## Searching among crystals of space group P4mm that contain boron for a target lattice parameter a

Here we search 8 crystals of space group P4mm that contain boron for a lattice parameter a of 3.98 Å within 0.03 Å. We run PBEsol calculations in VASP, one candidate after the other. For every candidate we already know the mean atomic mass, as the following table shows.

```
candidate  mean atomic mass (u)
YSc4BN6                      30
ScCoBC                       32
CaZrPd6B                     87
ScFeBC                       31
CaZrNi6B                     55
ScMnBC                       31
SmB5C                        31
CaZrPt6B                    146
```

We can use what is known about crystals of space group P4mm that contain boron. In earlier results, those with a higher mean atomic mass mostly had a larger lattice parameter a, and we choose the next candidate accordingly.

For ScCoBC, our first candidate, the calculation gives 3.39 Å. Since we are below the target, we move to a higher mean atomic mass. The candidate is CaZrNi6B (55 u), and it gives 3.73 Å. Too low. We therefore choose CaZrPd6B, with a higher mean atomic mass of 87 u, and obtain 3.99 Å. This result agrees with 3.98 Å within the tolerance, and the search ends with this crystal after three runs.